# Screening crystals that contain sodium for a given density

Target: a density of 2.9 g/cm³, within 0.1 g/cm³, among 8 crystals that contain sodium. Candidates are computed one by one using PBEsol+D3(BJ) in VASP. Known values of the mean atomic mass for the candidates:

```
candidate            mean atomic mass (u)
Na2S (antifluorite)                  26.0
NaHF2 (R-3m)                         15.5
NaCl3 (Pm-3n)                        32.3
NaCl (CsCl type)                     29.2
Na3In (Fm-3m)                        45.9
Na3Bi (P6_3/mmc)                     69.5
NaI (rock salt)                      74.9
NaCl (rock salt)                     29.2
```

Among crystals that contain sodium, a higher mean atomic mass has mostly gone with a higher density in earlier results. The choice follows this. Starting with Na3Bi, the density comes out as 4.1 g/cm³. Above the target, hence NaCl3 next, whose mean atomic mass of 32.3 u is lower. Result: 2.8 g/cm³. That is within tolerance. This crystal is the one looked for, and the search ends.